# Finding a crystal with the right formation energy among crystals that contain mercury

Here we search 12 crystals that contain mercury for one with a formation energy of -2.6475 eV/atom, with a tolerance of 0.0200 eV/atom. Each step is a PBEsol calculation in GPAW for a single candidate.

From earlier calculations, we already know the mean nearest-neighbour distance of each candidate. They are listed here.

```
candidate	mean nearest-neighbour distance (Å)
Ag2HgSnSe3S (Cm)	2.52
CaHgF4 (Cmmm)	2.26
Hg2Sn2Te3S (Pmmm)	2.92
Mn3Al5Cu3Hg (P4mm)	2.58
Cu2HgSnSeS3 (Cm)	2.35
Cd4Hg2SeS5 (P3m1)	2.54
Zn3Cd2HgS6 (P3m1)	2.38
MgHgTe2 (R3m)	2.80
GaHg2 (P-62m)	2.97
Cu2HgI4 (P-42m)	2.63
Zn2Hg2Te2SeS (P3m1)	2.50
HgPbTeSe (P3m1)	2.81
```

Among crystals that contain mercury, earlier results show that the formation energy is mostly higher when the mean nearest-neighbour distance is larger. This guides our choice of candidate.

We start with GaHg2. The calculation gives 0.0338 eV/atom.

The result is above the target. Following the rule of thumb, we move to a smaller mean nearest-neighbour distance and choose CaHgF4 (2.26 Å), which gives -2.6421 eV/atom.

This lies within the tolerance, so the search ends with this crystal.